One of 11 crystals of space group P-3m1 is to be found whose formation energy is -3.4181 eV/atom, to within 0.0800 eV/atom. SevenNet-l3i5 calculations in SevenNet 0.13.0 treat one candidate at a time. Already known for every candidate is its mean atomic mass:

```json
[
  {"candidate": "SrZrI2", "mean atomic mass (u)": 108.2},
  {"candidate": "LuGa2InO6", "mean atomic mass (u)": 52.5},
  {"candidate": "Cu5AuSn6", "mean atomic mass (u)": 102.2},
  {"candidate": "Ta2NbCo9", "mean atomic mass (u)": 82.1},
  {"candidate": "Al2Co9Ge", "mean atomic mass (u)": 54.7},
  {"candidate": "ZnSn2O3", "mean atomic mass (u)": 58.5},
  {"candidate": "TiMoN2", "mean atomic mass (u)": 43.0},
  {"candidate": "AlIn2Cu3O6", "mean atomic mass (u)": 45.3},
  {"candidate": "HfMoP2", "mean atomic mass (u)": 84.1},
  {"candidate": "Sc2O3", "mean atomic mass (u)": 27.6},
  {"candidate": "CuAu2Sn3", "mean atomic mass (u)": 135.6}
]
```

In earlier results for crystals of space group P-3m1, mean atomic masses and formation energies mostly rise together. A higher mean atomic mass thus suggests a higher formation energy.

Starting with Al2Co9Ge, the calculation gives -0.1948 eV/atom.

The value exceeds the target, so the choice moves to a lower mean atomic mass. Sc2O3 (27.6 u) gives -3.4305 eV/atom.

The search is over: this is the crystal sought. Total: two runs.